Problem: find a crystal among 12 crystals of space group Cm with a band gap of 1.58 eV, within 0.07 eV. Method: calculate the band gap with TPSS in VASP 6.6.1, candidate by candidate. These calculations use structures that had already been relaxed with PBE. The following table gives the known mean atomic mass for each candidate.

| candidate | mean atomic mass (u) |
|---|---|
| AlGa2In2Sb5 | 100 |
| Si4Ge3Pb3 | 95 |
| Al3GaIn2N6 | 39 |
| AlGa2In2Sb3As2 | 91 |
| Nb3AsP2 | 69 |
| AlIn4SbP4 | 73 |
| AlGa2InO6 | 38 |
| TaSi4C5 | 35 |
| AlGa2InP4 | 51 |
| AlGa2In2As5 | 77 |
| Ge2TeS | 76 |
| Al3InO6 | 29 |

Among crystals of space group Cm, a higher mean atomic mass mostly goes with a smaller band gap, according to earlier results. We use this to choose the next candidate. Our first choice is AlGa2InO6, and its band gap is 1.76 eV. Since the value is too high, we choose AlGa2InP4, whose mean atomic mass is higher, at 51 u. Its result is 1.54 eV. This crystal meets the target of 1.58 eV within the tolerance, so it is the one we wanted.